## Finding the biaxial strain in the (0001) plane that gives GaAlN2 (P3m1) a target minimum direct gap

The aim of this search is to find the biaxial strain in the (0001) plane at which the minimum direct gap of GaAlN2 (P3m1) reaches 3.73 eV, within 0.02 eV. Each run is an HSE06@PBE calculation in GPAW 26.7.0. The crystal structures used here were relaxed beforehand with PBEsol. Only the settings 0, +1, +2 and +3 % can be computed.

Starting at +2 %, the calculation returns 3.92 eV. The value is too high. Since one run alone does not tell which direction lowers it, a second run follows at +1 %, giving 4.12 eV.

A linear estimate from the last two results places the target near +2.9 %. The next run is therefore at +3 %, the closest setting available, and it gives 3.73 eV. This value matches 3.73 eV within the tolerance, which ends the search.